### Finding the pressure that gives SrMgHfTiO6 (F-43m) a chosen mean nearest-neighbour distance

The question is which pressure brings the mean nearest-neighbour distance of SrMgHfTiO6 (F-43m) to 2.1017 Å, within 0.0010 Å. Runs with PBEsol in ABINIT are used to find it. The calculations are available only at the following settings: 0, 2, 4 and 8 GPa.

The search begins at 0 GPa, which gives 2.1100 Å.

The value obtained so far was too high. It is known that pressure usually brings the atoms closer together. The next run therefore used 2 GPa, on the side this points to. It gave 2.1023 Å. This result lies within the tolerance, so the search ends here.